We look for a crystal among 10 crystals that contain selenium with a volume per atom of 24.8 Å³. A deviation of up to 0.3 Å³ is accepted. Each candidate is calculated separately with VASP 6.6.1 at the SCAN+rVV10 level. The table below gives the known mean atomic mass of each candidate.

```
candidate           mean atomic mass (u)
CdPbSe2 (P4/mmm)                   119.4
Hg2TeSe (I-42d)                    151.9
CdGeSe2 (P4/mmm)                    85.7
Bi2Se3 (R3m)                       131.0
ScInSeS (R3m)                       67.7
MgGaInSe4 (R3m)                     75.0
MgZn3Se4 (P-4m2)                    67.0
CdSnSe2 (P4/mmm)                    97.3
Al3CuP2Se2 (P-4m2)                  45.5
HfSe2 (R-3m)                       112.1
```

We pick candidates using earlier results for crystals that contain selenium. In that group, mean atomic masses and volumes per atom mostly rise together.

The first candidate is ScInSeS. Its volume per atom comes out as 24.3 Å³. Below target. The next choice is CdGeSe2, with a higher mean atomic mass of 85.7 u. Its result is 22.3 Å³. Against expectation, CdGeSe2 lands further from the target. Other factors besides the mean atomic mass play a role. Since the value is too low, we look for a higher mean atomic mass. HfSe2 has 112.1 u. It gives 25.7 Å³. The last two results suggest, by a straight line, a mean atomic mass of about 105.1 u. Among those left, CdSnSe2 is nearest with 97.3 u. It yields 24.7 Å³. The result is close enough to the target. So this crystal is the one we wanted.